**Lattice parameter c of ZnHgSeS (R3m) as a function of pressure**

The aim is to find the pressure at which the lattice parameter c of ZnHgSeS (R3m) reaches 20.5775 Å, within 0.0200 Å. This is determined by calculations with PBE in VASP 6.6.1. Calculations are available only at the following settings: 0, 1, 2 and 4 GPa.

A first calculation is carried out at 2 GPa. It gives 20.4580 Å. With the value too low, the relation that pressure usually shortens the lattice parameters determines the side on which to continue. The run at 1 GPa returns 20.5350 Å. A straight line through the last two runs reaches the target at about 0.4 GPa. The nearest available setting is 0 GPa, which gives 20.6216 Å. Since 0 GPa and 1 GPa are neighbours and their results fall on either side of 20.5775 Å without meeting the tolerance, no further setting remains to be tried. Of the two, 1 GPa comes closest, with 20.5350 Å. Interpolating linearly gives an estimate of about 0.5 GPa.